Finding, among crystals of space group Cm, a crystal that meets a required minimum direct gap

This section follows a search among 11 crystals of space group Cm for a minimum direct gap of 2.03 eV, within 0.04 eV, in which the candidates are calculated one at a time with HSE06@PBE in GPAW 26.7.0. It should be said that the structures were not relaxed in these calculations but had been relaxed beforehand with r2SCAN+D3(BJ).

The candidates are listed below together with their mean atomic mass, which is known already.

```
candidate     mean atomic mass (u)
GaB4As2N3                     30.5
In8Te2Se3S3                   94.2
Bi3SbTeSe3S2                 117.7
Mo4Se7S                       80.7
Ga6Se5S                       70.4
WMoTe4                       131.7
Nb2SeS3Br4                    68.1
Ga2InSe3                      81.9
Hf4Se3S5                      92.6
WSeS                          98.3
W5Se4S6                       95.2
```

Earlier results for crystals of space group Cm show that those with a higher mean atomic mass mostly have a smaller minimum direct gap. This guides the choice among the candidates.

1. A first calculation, for Ga6Se5S, gives 1.83 eV.
2. As the last result is too low, we move to Nb2SeS3Br4, whose mean atomic mass is lower at 68.1 u, and obtain 2.05 eV.

The calculation for Nb2SeS3Br4 gives 2.05 eV, which meets the target, so Nb2SeS3Br4 is the crystal sought.